We search among 11 crystals that contain hafnium for one with a formation energy of −0.44 eV/atom within 0.05 eV/atom, computing one candidate after the other with PET-OMat-S in UPET. Earlier calculations give the volume per atom of each candidate, as the following table lists.

```
candidate            volume per atom (Å³)
Hf2Ti3N5 (R-3m)                      10.5
HfTaAlN3 (P3m1)                      10.4
MgHfAg2Se4 (P-3m1)                   25.4
ZrHf2Cr2N5 (I4/mmm)                  10.9
ZrHf2TaSi8 (C222)                    15.9
HfTiV2Si8 (Cm)                       14.3
HfTiB2 (P4/mmm)                      13.0
HfTiCrN3 (I4mm)                      10.2
CeHfN2 (P4/mmm)                      13.8
Y3Hf3CoHg2 (Amm2)                    23.7
HfPdBi (I4mm)                        22.1
```

Among crystals that contain hafnium, a larger volume per atom mostly goes with a higher formation energy, according to earlier results. This guides our choice of candidates. The first candidate is ZrHf2Cr2N5, and its formation energy comes out as −1.24 eV/atom. Since the value is too low, we choose ZrHf2TaSi8, with a larger volume per atom of 15.9 Å³, and obtain −0.48 eV/atom. This meets the target −0.44 eV/atom, so this crystal is the one we look for. The search ends after two runs.